You wanted to know at which share of P replaced by As MgGeP2 (I-42d) has a density of 3.29 g/cm³, to within 0.06 g/cm³. I ran PBEsol in the unnamed code at several settings to find out. The setup allows runs at 0, 25, 50, 75 and 100 %, but not at any other setting.

First I tried 50 % and got 3.63 g/cm³.
The value was above the target, so I added a run at 75 % to see the direction. That gave 3.91 g/cm³.
Going by a straight line through the last two points, about 20 % should hit the target. The nearest setting, 25 %, gave 3.33 g/cm³.
Since that falls inside the tolerance, no further runs were needed. In total it took three runs.

In case it helps, the table below has each of these runs, in the order they were made.

| share replaced (%) | density (g/cm³) |
|---|---|
| 50 | 3.63 |
| 75 | 3.91 |
| 25 | 3.33 |